To find a crystal among 15 crystals of space group P-3m1 whose elastic constant C13 equals 63.5 GPa within 7.0 GPa, we calculated the elastic constant C13 candidate by candidate using PBEsol in SIESTA.

The table below lists the volume per atom of each candidate, as known from earlier calculations.

\begin{tabular}{lr}
\hline
candidate & volume per atom (Å³) \\
\hline
HfMoN2 & 10.732 \\
AlIn2Sb3 & 26.310 \\
NiPdBi2 & 20.858 \\
Zr2NbO6 & 10.686 \\
Sc2InN3 & 11.731 \\
Y2O3 & 13.312 \\
Mg3P2 & 19.572 \\
Cd2SnS3 & 21.186 \\
SnP & 25.101 \\
CaMg2Sb2 & 27.936 \\
Hg2SnS3 & 21.348 \\
Ba2TiSbS6 & 23.872 \\
TiMoN2 & 9.663 \\
CdAuSn2 & 24.386 \\
BaPb2As2 & 32.363 \\
\hline
\end{tabular}

Since earlier results for crystals of space group P-3m1 show that a lower elastic constant C13 is mostly found where the volume per atom is larger, the search was directed accordingly.

1. The first candidate, Ba2TiSbS6, gives an elastic constant C13 of 14.0 GPa.
2. The value falls short of the target, and we therefore selected NiPdBi2, whose volume per atom of 20.858 Å³ is smaller. Its calculation gives 86.2 GPa.
3. A straight line through the last two results puts the target at a volume per atom of about 21.806 Å³. Of the candidates left, Hg2SnS3 comes nearest, with 21.348 Å³. It gives 65.8 GPa.

The crystal thus meets the target of 63.5 GPa within the tolerance and is the one the search was aimed at.